Target: a minimum direct gap of 1.7 eV, within 0.2 eV. Candidates: 8 crystals of space group I-42d that contain phosphorus. Method: GLLB-SC in GPAW 26.7.0, one candidate per run. The geometries had been relaxed with PBEsol before the present calculations. Known beforehand for all candidates is the mean atomic mass, given here:

<table>
<tr><th>candidate</th><th>mean atomic mass (u)</th></tr>
<tr><td>NaPN2</td><td>20.49</td></tr>
<tr><td>ZnSnP2</td><td>61.51</td></tr>
<tr><td>CuPN2</td><td>30.63</td></tr>
<tr><td>ZnGeP2</td><td>49.99</td></tr>
<tr><td>MgSiP2</td><td>28.58</td></tr>
<tr><td>LiPN2</td><td>16.48</td></tr>
<tr><td>ZnSiP2</td><td>38.85</td></tr>
<tr><td>B2PN</td><td>16.65</td></tr>
</table>

Among crystals of space group I-42d that contain phosphorus, a higher mean atomic mass has mostly gone with a smaller minimum direct gap in earlier results. The search uses this as a guide.

The search starts with CuPN2, which gives 4.1 eV. Too high. A crystal with a higher mean atomic mass is chosen, ZnGeP2 (49.99 u), and gives 2.2 eV. The result exceeds the target. Next comes ZnSnP2, whose mean atomic mass is higher at 61.51 u. Result: 1.7 eV. The search ends with this crystal.